### Selecting from silver-doped crystals by target change in volume per atom

One candidate at a time, the change in volume per atom of 10 silver-doped crystals is calculated with PBE in VASP until one comes to 1.3 % within 0.2 %. The table sets out the distance to the site's neighbours of every candidate, as known from earlier calculations.

```
candidate	crystal structure	defect	mean distance to neighbours (Å)
NaLi7O4	P-43m	Ag-doped, cell of 48 atoms	2.3625
Mg3ZnTe4	P-43m	Ag-doped, cell of 32 atoms	2.7960
CdSiN2	R3m	Ag-doped, cell of 28 atoms	2.2352
Mg2TiO4	Imma	Ag-doped, cell of 28 atoms	2.1569
MgSiO3	C2/m	Ag-doped, cell of 30 atoms	2.2670
ScCu2	I4/mmm	Ag-doped, cell of 27 atoms	2.7892
Al2NiRu	P4/mmm	Ag-doped, cell of 32 atoms	2.7836
SiO2	I-42d	Ag-doped, cell of 24 atoms	2.0298
Si3GeO8	Cmmm	Ag-doped, cell of 24 atoms	2.0142
CuTe2	Pa-3	Ag-doped, cell of 24 atoms	2.9172
```

Earlier results for silver-doped crystals show that those with a larger distance to the site's neighbours mostly have a smaller change in volume per atom, which guides the choice. Starting with Ag-doped Si3GeO8, the calculated change in volume per atom is 6.9 %. The last result is too high, so a crystal with a larger distance to the site's neighbours comes next: Ag-doped Mg3ZnTe4, at 2.7960 Å. It gives -0.4 %. The last result is too low, so a crystal with a smaller distance to the site's neighbours comes next: Ag-doped Al2NiRu, at 2.7836 Å. It gives 0.8 %. Too low, so the search moves to a smaller distance to the site's neighbours and takes Ag-doped NaLi7O4, with 2.3625 Å. The result is 1.2 %. The search ends with this crystal, which meets the target after four runs.